Calculations with r2SCAN, run in VASP, are used here to find which of 12 crystals of space group I4/mmm that contain nickel has a density of states near the Fermi level of 0.79 states/eV per atom, within a tolerance of 0.02 states/eV per atom, testing one candidate at a time. Each candidate comes with a known mean atomic mass, as listed here.

<table>
<tr><th>candidate</th><th>mean atomic mass (u)</th></tr>
<tr><td>NiIr2Si6</td><td>68</td></tr>
<tr><td>NiPd2Si6</td><td>49</td></tr>
<tr><td>BaNi2As2</td><td>81</td></tr>
<tr><td>LuNi2Si2</td><td>70</td></tr>
<tr><td>NiCu3</td><td>62</td></tr>
<tr><td>HfNi2Si2</td><td>70</td></tr>
<tr><td>Fe2Ni</td><td>57</td></tr>
<tr><td>ZrNi2Si2</td><td>53</td></tr>
<tr><td>LaNi2P2</td><td>64</td></tr>
<tr><td>Ni3Sn</td><td>74</td></tr>
<tr><td>TaAl2Ni</td><td>73</td></tr>
<tr><td>CoNi2Si6</td><td>38</td></tr>
</table>

For crystals of space group I4/mmm that contain nickel, earlier results suggest a useful rule: where the mean atomic mass is higher, the density of states near the Fermi level is mostly higher too. This helps decide which candidate to try.

We start with Ni3Sn. Its density of states near the Fermi level is 0.90 states/eV per atom.

The last result lies above the target, which calls for a lower mean atomic mass. The candidate NiIr2Si6, at 68 u, yields 0.25 states/eV per atom.

Joining the last two results with a straight line points to a mean atomic mass near 73 u. The closest remaining candidate is TaAl2Ni, at 73 u, which yields 0.78 states/eV per atom.

With this, the target of 0.79 states/eV per atom is met within the tolerance, and the search among the crystals is over.